The aim here is to find the biaxial strain in the (010) plane at which Si2GeSn3N8 (Imm2) has a volume per atom of 10.755 Å³, give or take 0.020 Å³. Each run uses PBEsol in VASP 6.6.1. Runs can be done only at -2.4, -1.6, -0.8 and 0 %, and at no other settings.

We start at 0 %, which gives 11.001 Å³. The current value is too high. It is known that stretching a crystal usually gives it more volume, so -0.8 % is the sensible next setting. It gives 10.870 Å³. Drawing a straight line through the last two results puts the target near -1.50 %. We run the nearest available setting, -1.6 %, and get 10.744 Å³. That is within tolerance of the target, so the search stops here after three runs.